For GaIn3TeSe3 (Pm), we look for the biaxial strain in the (001) plane that brings the volume per atom to 29.59 Å³, within 0.06 Å³. The runs are done with r2SCAN+D3(BJ) in VASP 6.6.1. Runs can only be done at -2.25, -1.5, -0.75 and 0 %. Nothing in between is available.

At 0 %, the first calculation yields 29.75 Å³.
So far the result is too high. It is known that stretching a crystal usually gives it more volume. This points to -1.5 % as the next setting, and it gives 29.17 Å³.
A straight line through the last two runs reaches the target at about -0.41 %. The nearest available setting is -0.75 %, which gives 29.46 Å³.
The search ends without a setting inside the tolerance. 29.59 Å³ falls between the results for -0.75 % and 0 %. Closest: -0.75 %, with 29.46 Å³. Interpolating linearly between the two gives roughly -0.41 %.